We want to find the strain along [010] under uniaxial stress at which the volume per atom of TaCoIrRu (Pmmm) reaches 14.170 Å³, within 0.010 Å³. To answer this, we run PET-OMat-S calculations in UPET. Keep in mind that runs are possible at 0, +1.2, +2.4 and +3.6 % and at no other settings.

We begin at 0 %, which gives 14.038 Å³. We know that stretching a crystal usually gives it more volume. With the current value too low, this points to +1.2 % as the next setting, and the run there gives 14.100 Å³.

A straight line through the last two runs reaches the target at about +2.6 %. The nearest setting available is +2.4 %, which gives 14.164 Å³. This is within the tolerance, so the search ends here.